The objective is to find, among 11 crystals of three elements, a crystal whose mean nearest-neighbour distance is 3.0346 Å within 0.0400 Å. Each candidate is calculated separately with r2SCAN in VASP.

The table below lists the known mean atomic mass for each candidate.

```json
[
  {"candidate": "Sn3TeSe2", "structure": "P2/m", "mean atomic mass (u)": 106.95},
  {"candidate": "SiGe2Sn3", "structure": "Cm", "mean atomic mass (u)": 88.25},
  {"candidate": "Ga2TeSe", "structure": "P4/mmm", "mean atomic mass (u)": 86.50},
  {"candidate": "LiInO2", "structure": "P4/mmm", "mean atomic mass (u)": 38.44},
  {"candidate": "TiSiO4", "structure": "F-43m", "mean atomic mass (u)": 23.32},
  {"candidate": "In2Se2S", "structure": "Cm", "mean atomic mass (u)": 83.93},
  {"candidate": "In4PN3", "structure": "Pmm2", "mean atomic mass (u)": 66.53},
  {"candidate": "Al3Cu2Ag", "structure": "Fmm2", "mean atomic mass (u)": 52.65},
  {"candidate": "Ga5As3N2", "structure": "Imm2", "mean atomic mass (u)": 60.14},
  {"candidate": "ScAuSi", "structure": "half-Heusler", "mean atomic mass (u)": 90.00},
  {"candidate": "Ti2SiGe", "structure": "Immm", "mean atomic mass (u)": 49.11}
]
```

Within crystals of three elements, earlier results show a larger mean nearest-neighbour distance for most of those with a higher mean atomic mass. This serves as a guide in choosing among the candidates.

1. The search begins with Al3Cu2Ag. Its mean nearest-neighbour distance is calculated as 2.5026 Å.
2. The result lies below the target, so In2Se2S is taken next because of its higher mean atomic mass of 83.93 u. It gives 2.5394 Å.
3. With the result too low, a candidate with a higher mean atomic mass is selected, namely Sn3TeSe2 at 106.95 u. It yields 3.0419 Å.

The crystal sought has thus been found after three runs.